### Selecting from crystals of space group R3m that contain phosphorus a crystal with a chosen minimum optical phonon frequency

Which of 12 crystals of space group R3m that contain phosphorus reaches a minimum optical phonon frequency of 53.8 cm⁻¹, within 2.0 cm⁻¹, is settled by calculation. With MACE-MPA-0+D3(BJ) in MACE 0.3.16, the candidates are treated one at a time. The mean atomic mass is already known for all candidates. It is listed in the following table.

| candidate | mean atomic mass (u) |
|---|---|
| CaMgPI | 56 |
| CaMgPBr | 44 |
| Al2GaIn4P7 | 57 |
| Ga3BP4 | 43 |
| Al5As3P2 | 42 |
| Ga5AsP4 | 55 |
| In4SbAsP2 | 90 |
| Ga5SbAs2P2 | 68 |
| In5As3P2 | 86 |
| Ga4InAs2P3 | 64 |
| Al4SbAsP2 | 46 |
| CaMgPCl | 33 |

The choice is guided by what earlier results show for crystals of space group R3m that contain phosphorus: a higher mean atomic mass usually comes with a lower minimum optical phonon frequency.

The search starts with Al2GaIn4P7. Its minimum optical phonon frequency is 34.8 cm⁻¹. Too low. Following the rule of thumb, we choose Ga3BP4, whose mean atomic mass of 43 u is lower, and find 64.5 cm⁻¹. Joining the last two results by a straight line, we expect the target at a mean atomic mass of about 48 u. Among those left, Al4SbAsP2 (46 u) is nearest and gives 54.0 cm⁻¹. Its result lies within the tolerance of the target, so this is the crystal sought, found after three runs.